# Matching a required minimum direct gap within a set of crystals that contain indium

Among 10 crystals that contain indium, the search looks for one with a minimum direct gap of 2.28 eV, within 0.10 eV. Each candidate is calculated separately with PBE0@PBE in GPAW. These calculations start from structures relaxed with another method, rev-vdW-DF2. Already known for every candidate is the mean atomic mass, listed here:

| candidate | structure | mean atomic mass (u) |
|---|---|---|
| In3B5N8 | Pmm2 | 32 |
| InI | Cmcm | 121 |
| InBr | Cmcm | 97 |
| InB7N8 | Amm2 | 19 |
| Al3InB2N6 | Cm | 25 |
| MgIn2H8 | P-3m1 | 24 |
| GaInAsCl | R3m | 74 |
| AlInTeSe | P3m1 | 87 |
| InB2N3 | Fmm2 | 30 |
| InB2N3 | Amm2 | 30 |

In crystals that contain indium, the minimum direct gap is mostly smaller when the mean atomic mass is higher, as earlier results show. The search uses this trend to pick candidates.

For MgIn2H8, the first candidate, the result is 5.30 eV. With the value too high, InI follows, with a higher mean atomic mass of 121 u. It yields 2.28 eV. The result is close enough to the target, and the search stops at this crystal.